Looking among 13 films that contain lead for an electron affinity of 3.850 eV within 0.040 eV. Electron affinity is calculated for one candidate at a time, with PBE in GPAW 26.7.0. Earlier calculations give the band gap of each candidate:

```
candidate        crystal structure                     film  band gap (eV)
MgSnPb4S6(110)                P2/m                    3.6 Å          0.267
ZnPbSeS(10-10)              P6_3mc                    3.4 Å          1.433
Na6PbO5(100)                  I4mm                   11.7 Å          0.187
MgPbSeS(11-20)                 R3m                    8.1 Å          1.919
Ge2SnPb(11-20)                P3m1                    8.9 Å          0.170
Ca3Pb2Br10(001)                  –  11 Å, Pb at the surface          3.049
PbTe(110)                rock salt                    9.3 Å          0.939
SnPbSeS(11-20)                 R3m                    4.3 Å          1.385
PbS(110)                 rock salt                    4.2 Å          1.764
CaPbB4C4(100)                 I422                   10.8 Å          0.591
CdPbTeS(11-20)                 R3m                    6.4 Å          1.847
SrPbCl4(11-20)                R-3m                    5.0 Å          4.061
Pb6SeS5(100)                  C2/m                   19.2 Å          0.180
```

In earlier results for films that contain lead, the electron affinity is mostly smaller when the band gap is larger. This is used to pick candidates. Run 1 is PbS(110), with electron affinity at 3.066 eV. That is too low, so the next candidate has a smaller band gap: Ge2SnPb(11-20), with 0.170 eV. It gives 4.249 eV. Linear estimate from the last two results: band gap about 0.708 eV. Closest remaining is CaPbB4C4(100), at 0.591 eV, giving 4.046 eV. The last two results, joined by a straight line, reach the target at a band gap of approximately 0.997 eV. The next candidate is therefore PbTe(110) (0.939 eV), giving 3.850 eV. That meets the target. The search ends with this crystal after four runs.